Crystals of three elements screened for a given transverse speed of sound

The task was to find which of 10 crystals of three elements had a transverse speed of sound of 3.3 km/s, within 0.1 km/s. The transverse speed of sound was calculated with PET-OMAD-S in UPET 0.3.1 for one candidate at a time.

The volume per atom of each candidate was already known from earlier calculations and is listed below.

```
candidate         volume per atom (Å³)
Pb2SeS (P4/mmm)                  27.11
Sc4SbP3 (Pm-3m)                  19.78
TiPtSi (Pnma)                    14.54
LuOF (R-3m)                      12.70
K4ZnAs2 (R-3m)                   35.51
Ta2NbC3 (P-3m1)                  10.97
Na2PdC2 (P-3m1)                  18.02
CuAuSn2 (P-3m1)                  20.28
MoSiC2 (R3m)                     11.43
YInPd2 (Heusler)                 18.70
```

The choice of the next candidate followed earlier results for crystals of three elements, in which a larger volume per atom was mostly accompanied by a lower transverse speed of sound.

First, TiPtSi was calculated, giving a transverse speed of sound of 2.9 km/s.

That was too low, so a crystal with a smaller volume per atom came next: Ta2NbC3, whose volume per atom was 10.97 Å³. It gave 3.5 km/s.

A straight line through the last two results put the target at a volume per atom of about 12.16 Å³. Of the candidates left, LuOF came nearest, at 12.70 Å³, and it gave 3.3 km/s.

LuOF met the target of 3.3 km/s with 3.3 km/s, after three runs.